**Which of the crystals that contain indium has the wanted band gap**

Among 9 crystals that contain indium, we looked for one with a band gap of 0.95 eV, within 0.05 eV. The band gap was calculated with PBEsol in FLEUR MaX-R8.1, candidate by candidate. The geometries came from an earlier relaxation with r2SCAN.

The mean atomic mass did not need calculating. It was known for all candidates, as follows.

| candidate | structure | mean atomic mass (u) |
|---|---|---|
| Sc6AlInN8 | P2 | 32.72 |
| Al3In5N8 | C2/m | 47.94 |
| AlInO3 | P6_3/mmc | 37.96 |
| InCo2 | P6_3/mmc | 77.56 |
| Ti4AlInC2 | P-6m2 | 44.66 |
| InCu3 | Cu3Au type | 76.36 |
| InCuAg2 | Pmn2_1 | 98.53 |
| Sc2Ga2InN5 | R3m | 41.42 |
| InAu4Sn2Sb | I4/mmm | 157.73 |

Among crystals that contain indium, a higher mean atomic mass had mostly gone with a smaller band gap in earlier results. We used this to choose.

The search began with InCo2, which gave 0.00 eV.

The value fell short, so we moved to a lower mean atomic mass. AlInO3, at 37.96 u, gave 2.28 eV.

A straight line through the last two results put the target at a mean atomic mass of about 61.06 u. Of the crystals left, Al3In5N8 came nearest, with 47.94 u. It gave 1.14 eV.

Too high. The next candidate needed a higher mean atomic mass. InCu3 had 76.36 u and gave 0.00 eV.

The search ended without a match. The results so far and the search rule put the wanted mean atomic mass between 47.94 u and 76.36 u. No untried candidate lay in that range. The closest result was that of Al3In5N8, at 1.14 eV.